### Finding a crystal with a specified band gap among crystals of space group R3m that contain oxygen

Which of 10 crystals of space group R3m that contain oxygen has a band gap of 0.9 eV, within 0.1 eV? This was determined by calculating the band gap of one candidate at a time in SIESTA 5.4.2 with RPBE. The structures used were not relaxed with the present method but had been relaxed earlier with PBEsol.

The known values of mean atomic mass for all candidates are given in the following table.

```
candidate  mean atomic mass (u)
Mg3ScAlO6                  21.9
GaInCuO4                   44.6
MgGaInO4                   39.0
Mg3AlInO6                  28.2
MgScGaO4                   29.0
Mg3AlGaO6                  24.1
AlInCd3O6                  52.3
GaInCdO4                   51.6
Zn3GaInO6                  43.3
InGaZnO4                   44.8
```

The choice was guided by a trend seen in earlier results for crystals of space group R3m that contain oxygen: a higher mean atomic mass mostly comes with a smaller band gap.

InGaZnO4 was calculated first and gives 1.5 eV. This is too high, so a crystal with a higher mean atomic mass is taken next: GaInCdO4, with a mean atomic mass of 51.6 u. It gives 0.9 eV. GaInCdO4 meets the target with 0.9 eV, after two runs.